Target: a minimum direct gap of 1.42 eV within 0.05 eV. Candidates: 10 films that contain mercury. Calculations: PBEsol, GPAW 26.7.0, one at a time. The mean nearest-neighbour distance of each candidate is known from earlier calculations:

| candidate | crystal structure | film | mean nearest-neighbour distance (Å) |
|---|---|---|---|
| ZnHgSe2(10-10) | P6_3mc | 7.2 Å | 2.448 |
| HgSe(11-20) | wurtzite | 4.3 Å | 2.554 |
| MgHgSe2(11-20) | R3m | 4.3 Å | 2.530 |
| Zn2HgSe3(100) | Imm2 | 6.1 Å | 2.433 |
| Zn3HgS4(010) | Cm | 7.7 Å | 2.296 |
| CdHgSeS(11-20) | – | 8 Å, Se at the surface | 2.526 |
| K4HgP2(11-20) | R-3m | 5.6 Å | 2.827 |
| CdHg2Te3(010) | Imm2 | 6.9 Å | 2.770 |
| CaHgF4(010) | Cmmm | 11.1 Å | 2.223 |
| TlHgSe(001) | – | 7 Å, Tl at the surface | 2.912 |

Among films that contain mercury, a larger mean nearest-neighbour distance has mostly gone with a smaller minimum direct gap in earlier results. The choice of candidate follows this trend.

Run 1, CdHg2Te3(010): 1.05 eV. Too low. Next candidate, smaller in mean nearest-neighbour distance: MgHgSe2(11-20) (2.530 Å), with 1.97 eV. Above the target, so the choice moves to a larger mean nearest-neighbour distance. HgSe(11-20) (2.554 Å) gives 1.43 eV. The target is 1.42 eV, and this crystal meets it. Total: three runs.